For Al3InN4 (Pm-3m), we look for the pressure that brings the maximum zone-centre phonon frequency without LO shift to 747 cm⁻¹, to within 2 cm⁻¹, using LDA calculations in Quantum ESPRESSO 7.5. For this, the options are 0, 3, 6 and 9 GPa, with nothing outside that list.

Run one is at 3 GPa and comes out at 762 cm⁻¹. The value is too high so far. One run is not enough to tell which direction helps, so we try 9 GPa next, which gives 788 cm⁻¹.

By a linear estimate from the last two points, the target sits at about -0.5 GPa. The run at 0 GPa, the closest available, gives 747 cm⁻¹. This result is within tolerance, and the search is done.

The table below lists every run described above, in the order in which it was made.

| pressure (GPa) | max. phonon at Γ, no LO shift (cm⁻¹) |
|---|---|
| 3 | 762 |
| 9 | 788 |
| 0 | 747 |